Using PBEsol in ABINIT 10.8.3, I searched for the pressure that gives Mo (bcc) a change in volume per atom of -1.02 %, within 0.10 %. Runs were possible only at 3, 6, 9 and 12 GPa, so the answer is limited to these settings.

I start at 12 GPa, which gives -3.86 %. The first run uses the setting at one end of the range and gives a value that is too low. Only settings on one side remain, so 9 GPa comes next. It gives -2.96 %. A linear estimate from the last two runs puts the target near 2.5 GPa, so I run at 3 GPa, the closest available setting. It gives -1.04 %. This falls within the tolerance, so I ended the search.